The aim is a crystal among 15 films that contain niobium whose ionisation energy is 6.875 eV, within 0.100 eV. The ionisation energy is obtained with PBEsol in GPAW 26.7.0 for one candidate after another. Below is the band gap of each candidate, taken from earlier calculations.

```
candidate         crystal structure                   film  band gap (eV)
NbAlO4(100)                    C2/m                 17.4 Å           3.16
NbSeBr(001)                   F-43m                 10.3 Å           0.19
NbCo2SbS2(100)               Pmn2_1                  3.6 Å           0.22
ScNbO4(100)                  Pmn2_1                  8.5 Å           2.49
Na2TaNbO6(11-20)                R-3                 11.0 Å           2.76
Nb2O5(100)                     C2/m                 12.9 Å           1.41
LaNbO4(001)                  I4_1/a                  8.6 Å           3.90
NbPO5(100)                   P4/nmm                 12.9 Å           2.42
Nb2Te3(010)                    C2/m                  3.6 Å           0.17
TaNbO5(010)                  P2_1/m                  9.6 Å           2.03
Ba2YNbO6(110)                     –  9 Å, O at the surface           2.27
NbSi2BiO8(100)                I-4m2                 10.2 Å           1.74
NbInO4(001)                    P2/c                  7.7 Å           2.63
NbCuO3(11-20)                  R-3c                  7.7 Å           0.95
LiNbS3(11-20)                   R-3                  9.2 Å           0.80
```

The choice among films that contain niobium is guided by earlier results. Within films that contain niobium, a larger band gap mostly comes with a higher ionisation energy.

1. The first candidate is Ba2YNbO6(110), with an ionisation energy of 5.382 eV.
2. Too low, so the search moves to a larger band gap. LaNbO4(001), with 3.90 eV, gives 6.884 eV.

The search ends with this crystal, which meets the target of 6.875 eV after two runs.